The strain along [11-20] under uniaxial stress at which the mean nearest-neighbour distance of Si7SnC8 (P3m1) reaches 1.930 Å, within 0.001 Å, is determined from calculations with GFN1-xTB in tblite. The settings accessible to the calculations are restricted to -3, -1.5, 0, +1.5 and +3 %.

The first calculation, at 0 %, gives 1.936 Å.

It is known that stretching a crystal usually moves its atoms apart. With the value so far too high, -3 % was therefore calculated next, giving 1.924 Å.

A linear estimate from the last two runs places the target at about -1.5 %. The calculation is therefore performed at -1.5 %, the closest available setting, and yields 1.931 Å.

This is within the tolerance of the target, 1.930 Å, and the search was ended after three runs.

In the following table, every run described above is reported in the order of execution.

| strain (%) | mean nearest-neighbour distance (Å) |
|---|---|
| 0 | 1.936 |
| -3 | 1.924 |
| -1.5 | 1.931 |